The task is to find which of 13 indium-doped crystals has a substitution energy of 1.17 eV, within 0.20 eV. The substitution energy is calculated for one candidate at a time, with PET-OMAD-S+D3(BJ) in UPET.

Earlier calculations give the change in volume per atom for every candidate. They are listed below.

```
candidate   crystal structure                                                               defect  change in volume (%)
TiO2                 P4_2/mnm  In-doped, +1.2% biaxial strain in the (001) plane, cell of 24 atoms                  1.99
Si7Ge2C3                   Cm                                           In-doped, cell of 36 atoms                  0.47
Mg5ZnO6                  C2/m                                           In-doped, cell of 24 atoms                  4.73
Sc2CdO4                   R3m                                           In-doped, cell of 28 atoms                 -0.28
ZnCu2GeS4               I-42m                                           In-doped, cell of 40 atoms                  1.24
Al2GaN3                  P3m1                                           In-doped, cell of 48 atoms                  1.46
SiC                    P6_3mc                                           In-doped, cell of 48 atoms                  2.07
GeSn3O8                  Cmmm                                           In-doped, cell of 24 atoms                  1.23
AlP               zinc blende                                           In-doped, cell of 32 atoms                  1.27
Cu2ZnSnS4               I-42m                                           In-doped, cell of 32 atoms                  2.15
Ru4Si3Ge                   R3                                           In-doped, cell of 32 atoms                  1.47
Zn3Cd2Se4S                R3m                                           In-doped, cell of 40 atoms                  0.35
Ge5Sn3                   P3m1                                           In-doped, cell of 32 atoms                 -0.14
```

The choice of candidates is guided by earlier results. For indium-doped crystals, those with a larger change in volume per atom mostly have a higher substitution energy.

Candidate 1 is In-doped Al2GaN3, with a substitution energy of 1.87 eV. The target is lower than this. A smaller change in volume per atom is needed. In-doped GeSn3O8, with 1.23 %, yields 2.07 eV. The value for In-doped GeSn3O8 moved away from the target. This shows that the change in volume per atom is only part of the picture. The search proceeds. Since the value exceeds the target, the next candidate should have a smaller change in volume per atom. The choice falls on In-doped Si7Ge2C3 (0.47 %), which gives 1.24 eV. The result matches the target of 1.17 eV within the tolerance. The search ends with this crystal.